The question here is which of 11 crystals that contain silicon has a band gap of 7.3 eV, within 0.2 eV. The band gap is calculated one candidate at a time with GLLB-SC in GPAW. Structural relaxation had been done separately, with LDA, prior to the calculations reported here.

Each candidate's mean atomic mass, which is known beforehand, is given below.

| candidate | structure | mean atomic mass (u) |
|---|---|---|
| LiSi2N3 | Cmc2_1 | 17.5 |
| HfSi5N8 | I-4 | 30.8 |
| Mg2SiGeO6 | R3 | 24.5 |
| Si2CO6 | C2 | 18.2 |
| MgSiN2 | Pna2_1 | 20.1 |
| Si3N4 | P6_3/m | 20.0 |
| Ge2SiN4 | Pm | 32.8 |
| Si2Ge3Sn | Imm2 | 65.5 |
| Si5GeN8 | Pm | 23.2 |
| K2SiF6 | Fm-3m | 24.5 |
| Zn4Si3GeN8 | P1 | 33.2 |

Among crystals that contain silicon, a higher mean atomic mass has mostly gone together with a smaller band gap in earlier results. The search uses this as a guide.

A first calculation, for MgSiN2, yields 6.9 eV. That is below the target, so we choose Si2CO6, whose mean atomic mass of 18.2 u is lower. It gives 10.3 eV. The result lies above the target. We therefore move to a higher mean atomic mass and calculate Si3N4 (20.0 u), which yields 7.4 eV. Since this is within the tolerance of the target, no further crystals need to be examined.